This section searches 10 crystals of space group P-42m that contain phosphorus for a crystal with a Young's modulus of 62.53 GPa, allowing a deviation of 1.00 GPa. Calculations with PET-MAD-S 1.6 in UPET 0.3.1 are carried out for one candidate after another.

Values of the formation energy for the candidates are known from earlier calculations and are collected below.

```
candidate	formation energy (eV/atom)
Al4Sb2AsP	-0.410
In4AsP2N	-0.203
In4Sb2AsP	-0.269
Ga4Sb2AsP	-0.306
B4Sb2AsP	0.102
In4As2PN	-0.197
In4AsPN2	-0.076
In4SbAs2P	-0.314
In4SbAsP2	-0.304
Y4P2SeS2	-1.571
```

For crystals of space group P-42m that contain phosphorus, earlier results show a general trend: where the formation energy is higher, the Young's modulus is mostly higher. This trend guides the choice. For the first candidate, In4AsP2N, the calculated Young's modulus is 77.87 GPa. Since the result is above the target, a crystal with a lower formation energy is chosen next. This is In4SbAs2P, whose formation energy is -0.314 eV/atom, and its result is 62.02 GPa. This crystal meets the target of 62.53 GPa within the tolerance, and the search ends after two runs.